Screening crystals that contain indium by minimum direct gap

For 16 crystals that contain indium, r2SCAN+D4 calculations in VASP determine the minimum direct gap one crystal at a time until one matches 2.2 eV within 0.1 eV. A prior relaxation with PBE provides the crystal structures for these calculations.

The following table gives the known mean atomic mass for all candidates.

| candidate | structure | mean atomic mass (u) |
|---|---|---|
| AlInHgTe2Se2 | C2 | 107.93 |
| AlIn3As4 | R3m | 83.89 |
| KInSe2 | I-42d | 77.97 |
| In2CdO4 | spinel | 58.01 |
| GaIn3As2P2 | P-4m2 | 78.25 |
| AlInO3 | R3c | 37.96 |
| GaInO3 | R32 | 46.51 |
| Al2GaInO6 | P-6m2 | 33.45 |
| Al3InN4 | P-43m | 31.47 |
| In4AsP3 | Amm2 | 78.39 |
| AlIn7As6P2 | Pm | 83.89 |
| Li4GaIn3Se8 | R3m | 67.11 |
| GaInBi2O6 | P-6m2 | 69.85 |
| GaInP2 | R3m | 61.62 |
| Lu2GaInO6 | P-6m2 | 63.05 |
| Al3InAs4 | R3m | 61.93 |

In earlier results, crystals that contain indium whose mean atomic mass is higher mostly show a minimum direct gap that is smaller. The choice of candidates relies on this.

The search begins with Li4GaIn3Se8, which gives 0.5 eV. Too low, so we choose Al3InN4, whose mean atomic mass is lower at 31.47 u. Its result is 2.9 eV. A linear estimate from the last two results places the target near a mean atomic mass of 41.86 u. The closest remaining candidate is AlInO3, at 37.96 u, which yields 2.9 eV. To bring the value down, the next candidate is GaInO3, with a higher mean atomic mass of 46.51 u. It gives 2.2 eV. This crystal meets the target, and the search ends.